We want the biaxial strain in the (10-10) plane that brings the minimum direct gap of CdHgS2 (P3m1) to 0.26 eV, allowing 0.01 eV either way. Calculations with LDA in SIESTA settle this. We can only run the calculation at 0, +0.8, +1.6 and +2.4 %.

Our first run is at 0 % and gives 0.34 eV. A first run at the outermost setting gave a value that was too high. The only way to go from there is toward the other end, so we tried +0.8 % next and got 0.28 eV. The last step helped but did not go far enough, so we move on to +1.6 %. The result there is 0.22 eV. The search ends without a match. Results for +0.8 % and +1.6 %, two neighbouring settings, fall on either side of 0.26 eV, and neither is close enough. The nearest is +0.8 %, which gave 0.28 eV. Interpolating linearly between them gives about +1.07 % for the target.